This record covers a search among 8 crystals of space group R3m that contain sulfur for a minimum direct gap of 0.793 eV within 0.060 eV. The minimum direct gap of each candidate was calculated individually, using r2SCAN in the unnamed code.

Values of volume per atom for all candidates, taken from previous calculations, were as follows.

```
candidate   volume per atom (Å³)
AgCSN                       22.7
Zn3Hg2S5                    22.0
SnPbTeS                     29.8
Zn2SeS                      21.1
Cd5Te2S3                    29.1
Be3HgTe2S2                  21.3
Zn2TeS                      23.9
CdZnS2                      22.4
```

Among crystals of space group R3m that contain sulfur, earlier data showed volume per atom and minimum direct gap mostly moving in opposite directions: a larger volume per atom usually meant a smaller minimum direct gap. Candidates were picked accordingly.

Zn2SeS was calculated first. Its minimum direct gap came out at 2.059 eV.

Too high. The next candidate, Zn2TeS, had a larger volume per atom (23.9 Å³) and gave 0.783 eV.

The requirement was met, and no further crystals were examined.